### Adjustment of share of Ti replaced by Sn for a prescribed density of TiO2 (rutile)

Calculations with PET-MAD-S 1.6 in UPET 0.3.1 were used to determine the share of Ti replaced by Sn at which the density of TiO2 (rutile) reaches 6.9 g/cm³, within 0.1 g/cm³. No settings other than 0, 25, 50, 75 and 100 % were considered in the calculations.

The search is started at 50 %, where 5.7 g/cm³ is obtained.

As the value is too low and a single run gives no direction, a further run at 75 % is required. It gives 6.3 g/cm³.

Since the target was approached but not reached, the setting is moved further, to 100 %. This gives 6.9 g/cm³.

This value lies within the tolerance, so the search was concluded after three runs.

For reference, all runs are collected below in the order in which they were performed.

```
share replaced (%)  density (g/cm³)
50                              5.7
75                              6.3
100                             6.9
```